Among 13 crystals of two elements, a crystal with a density of 10.674 g/cm³, within 0.300 g/cm³, was sought by calculating the density of one candidate after another with SCAN in VASP 6.6.1.

The table below gives the known mean atomic mass of every candidate.

```
candidate    structure  mean atomic mass (u)
YAs          rock salt                  81.9
Si5C              P3m1                  25.4
Si13Ge              R3                  31.3
SnO2          P4_2/nmc                  50.2
Pt3Ge       Cu3Au type                 164.5
CuAg2           I4/mmm                  93.1
MnPd         CsCl type                  80.7
NiAs         NiAs type                  66.8
SnS           P4_2/mmc                  75.4
TaAl             P-3m1                 104.0
NiSi         CsCl type                  43.4
CaPd2      cubic Laves                  84.3
TiC          rock salt                  29.9
```

Earlier results for crystals of two elements show that those with a higher mean atomic mass mostly have a higher density, and this trend guided the choice.

The initial candidate, Pt3Ge, has a calculated density of 18.520 g/cm³. Since the value exceeds the target, the next candidate is SnS, whose mean atomic mass is lower at 75.4 u. Its result is 4.767 g/cm³. A linear estimate from the two latest results places the target near a mean atomic mass of 113.7 u. The nearest remaining crystal is TaAl (104.0 u), which yields 10.267 g/cm³. The search ended without a match. Taken together, the results and the rule that guided the search place the sought crystal at a mean atomic mass between 104.0 u and 164.5 u, yet none of the remaining candidates falls within that interval. The closest value obtained was that of TaAl, at 10.267 g/cm³.